Screening crystals of space group I-42m for a chosen effective electron mass

Which of 15 crystals of space group I-42m has an effective electron mass of 2.947 mₑ, within 0.080 mₑ? The effective electron mass is calculated with PBEsol in VASP, one candidate at a time. Earlier calculations supply the following values of band gap:

| candidate | band gap (eV) |
|---|---|
| Rb3NbO8 | 2.827 |
| CaLi2PbO4 | 1.581 |
| ZnIn2Se4 | 0.796 |
| CaCu2GeTe4 | 0.538 |
| ScAl2GaO6 | 2.184 |
| Zn4TeSe2S | 1.290 |
| Hf3TiO8 | 3.369 |
| Al4As3P | 1.239 |
| Cu2HgI4 | 0.596 |
| GaCd2CuS4 | 0.599 |
| BaCaHf2O6 | 4.077 |
| ZnCu2GeS4 | 0.440 |
| LaSc2BiO6 | 2.217 |
| MnAg2GeS4 | 0.313 |
| MgZn2CdS4 | 2.003 |

For crystals of space group I-42m, earlier results link a larger band gap to a larger effective electron mass in most cases, which guides the choice of candidate.

First comes CaCu2GeTe4, which gives 0.454 mₑ.

The value is too low, so Hf3TiO8 is tried next for its larger band gap of 3.369 eV. It gives 2.932 mₑ.

Being close enough to 2.947 mₑ, this crystal ends the search.